Here the question is which of 10 crystals that contain gallium reaches a band gap of 1.0 eV, within 0.1 eV. We answer it by calculating one candidate after another with PBEsol in ABINIT.

For each candidate, earlier calculations already provide the formation energy. The following table summarises these values.

| candidate | structure | formation energy (eV/atom) |
|---|---|---|
| GaHO2 | P2_13 | -1.565 |
| SrCaGaSbO6 | I-4 | -2.280 |
| Ga2HgTe4 | I-4 | -0.264 |
| GaIn | R-3m | 0.058 |
| Al2Ga2InN5 | R3m | -0.784 |
| AlGaIn2As3P | Cm | -0.279 |
| Ga2InBi3 | P3m1 | 0.067 |
| GaB2As3 | P3m1 | 0.061 |
| Y2AlGaO6 | R3 | -3.081 |
| Ga2Ru | P4/mmm | -0.307 |

Among crystals that contain gallium, a higher formation energy mostly goes with a smaller band gap, as earlier results show. The search uses this to pick candidates.

A calculation for GaB2As3, the first candidate, yields 0.0 eV. That is too low, so the next candidate has a lower formation energy: Al2Ga2InN5, at -0.784 eV/atom. It gives 1.0 eV. This crystal is the one the search looks for, so the search ends.